### Crystals of four elements: a search by maximum zone-centre phonon frequency without LO shift

Task: among 11 crystals of four elements, find one with a maximum zone-centre phonon frequency without LO shift of 330.50 cm⁻¹, within 20.00 cm⁻¹. Each candidate is calculated in turn with PET-OMat-S in UPET 0.3.1. Earlier calculations give the bulk modulus of each candidate. The table lists them.

```
candidate          bulk modulus (GPa)
Mn3NiSb3As5 (Pm)                  117
CoNiRu2Si8 (P2/m)                 157
TaAlCoRu (Pmmm)                   207
Ca2VPtO6 (C2/m)                   152
ZrInCoAu (P4mm)                    95
VMn4Cr2W (R-3m)                   219
AlFeCoNi (P4mm)                   160
LiInPtPb (F-43m)                   62
Li2NbBiO6 (R-3)                   120
Ca2AgAuP2 (P-6m2)                  68
MgTiTlAg (F-43m)                   71
```

We choose by bulk modulus. For crystals of four elements, a higher bulk modulus has mostly gone with a higher maximum zone-centre phonon frequency without LO shift.

1. The calculation for Ca2VPtO6 comes first. It gives a maximum zone-centre phonon frequency without LO shift of 717.41 cm⁻¹.
2. Too high. Next is LiInPtPb, whose bulk modulus is lower (62 GPa). The result is 228.46 cm⁻¹.
3. The last two results give a straight line. The target lies at a bulk modulus of about 81 GPa. Of the candidates left, MgTiTlAg is closest (71 GPa). It gives 208.72 cm⁻¹.
4. The rule of thumb did not hold for MgTiTlAg. Its result moved away from the target. The bulk modulus is not all that counts. The search goes on. Since the value was too low, the next candidate had a higher bulk modulus. This was Mn3NiSb3As5, with a bulk modulus of 117 GPa, and it gave 316.14 cm⁻¹.

This crystal fits. The search stops here.